The question is what share of Se replaced by S brings the volume per atom of Tl3AsSe3 (R3m) to 29.2 Å³, give or take 0.1 Å³. It is settled by PBE calculations in CP2K. Calculations are limited to 0, 33.3, 66.7 and 100 %.

First run at 33.3 %: the result is 31.2 Å³.

The value is above the target. With only one run the direction is unclear, so 100 % is tried next, giving 29.2 Å³.

The result is within the tolerance. The search is complete after two runs.